# Finding the biaxial strain in the (001) plane for a target mean nearest-neighbour distance in MgGeN2 (Pna2_1)

We look for the biaxial strain in the (001) plane at which MgGeN2 (Pna2_1) has a mean nearest-neighbour distance of 1.913 Å. A deviation of up to 0.001 Å is accepted. The calculations use PBE in VASP 6.6.1. The only settings that can be computed are -2.25, -1.5, -0.75 and 0 %.

The first run is at 0 %. It gives 1.929 Å. The current value is too high. From physics, stretching a crystal usually moves its atoms apart. The search therefore moves to -1.5 %. This run gives 1.916 Å.

The last step moved toward the target but fell short. So the next setting is -2.25 %, further along. The result is 1.909 Å. The settings -2.25 % and -1.5 % are neighbours. The target of 1.913 Å lies between their results. Neither result is within the tolerance. The closer one comes from -1.5 %, with 1.916 Å. A straight line between the two results reaches the target at about -1.82 %.

The table below gives each run in turn. The sequence matches the order of the work.

```
strain (%)  mean nearest-neighbour distance (Å)
0                                         1.929
-1.5                                      1.916
-2.25                                     1.909
```